### Maximum zone-centre phonon frequency without LO shift as a selection criterion within crystals that contain selenium

Among 15 crystals that contain selenium, which has a maximum zone-centre phonon frequency without LO shift of 518.1 cm⁻¹, within 20.0 cm⁻¹? To find out, we calculated the maximum zone-centre phonon frequency without LO shift of one candidate at a time with LDA in GPAW. Earlier calculations give the mean nearest-neighbour distance of every candidate. These values are collected in the table below.

| candidate | structure | mean nearest-neighbour distance (Å) |
|---|---|---|
| GeSe | R3m | 2.6474 |
| ZnCdTeSe | P3m1 | 2.5482 |
| Cu3AsSe4 | P-43m | 2.3532 |
| MgCdSe2 | R3m | 2.5564 |
| AlCuSeS | R3m | 2.2503 |
| SrCu2Se2 | I4/mmm | 2.6004 |
| LuBSe3 | R-3c | 2.0971 |
| MgZnSe2 | R3m | 2.4400 |
| BeCd2Se3 | I-4m2 | 2.4244 |
| Cd3HgTe2Se2 | Pmm2 | 2.6709 |
| SrSe | rock salt | 3.0670 |
| Mg3ZnSe4 | P4/mmm | 2.6425 |
| MgHgSe2 | R3m | 2.5677 |
| GaInSeS | R3m | 2.4783 |
| MoSe2 | R3m | 2.5007 |

Among crystals that contain selenium, a larger mean nearest-neighbour distance mostly goes with a lower maximum zone-centre phonon frequency without LO shift, according to earlier results. This guides which candidate to try next.

For the first candidate, MgCdSe2, the calculation yields a maximum zone-centre phonon frequency without LO shift of 286.5 cm⁻¹. This is too low, so the next candidate should have a smaller mean nearest-neighbour distance. We chose AlCuSeS, with a mean nearest-neighbour distance of 2.2503 Å, which gives 529.6 cm⁻¹. The search is complete: this is the crystal being looked for.